Here we search 9 crystals that contain sulfur for one with a minimum direct gap of 1.79 eV, accepting a deviation of 0.10 eV. The calculations, made one candidate at a time, use GLLB-SC in GPAW 26.7.0. All structures had been relaxed beforehand, using r2SCAN.

The following table lists the known mean atomic mass of each crystal.

| candidate | structure | mean atomic mass (u) |
|---|---|---|
| MgCdSeS | P3m1 | 61.9 |
| ZnS | P4_2/mnm | 48.7 |
| Pb8Se5S3 | Pmmm | 134.3 |
| Rb2S | antifluorite | 67.7 |
| HgPb3Se2S2 | Cm | 130.5 |
| MgPbS2 | P3m1 | 73.9 |
| Zn5SeS4 | Cm | 53.4 |
| CdHgS2 | Pmn2_1 | 94.3 |
| HgS | P3_221 | 116.3 |

It helps to know a trend seen in earlier results for crystals that contain sulfur: a higher mean atomic mass usually comes with a smaller minimum direct gap. We rely on this trend when picking candidates.

For the first run we choose Zn5SeS4, and obtain 3.21 eV. This is too high, so we next choose a crystal with a higher mean atomic mass: CdHgS2, whose mean atomic mass is 94.3 u. It gives 1.07 eV. The last two results define a straight line, which reaches the target at a mean atomic mass of approximately 80.5 u. The remaining candidate nearest to this is MgPbS2, with 73.9 u, and it gives 2.98 eV. After three runs, the search can be brought to a close. The results so far, read together with the guiding rule, place the mean atomic mass of the wanted crystal between 73.9 u and 94.3 u. None of the candidates not yet tried lies in this interval. The nearest value obtained was that of CdHgS2, at 1.07 eV.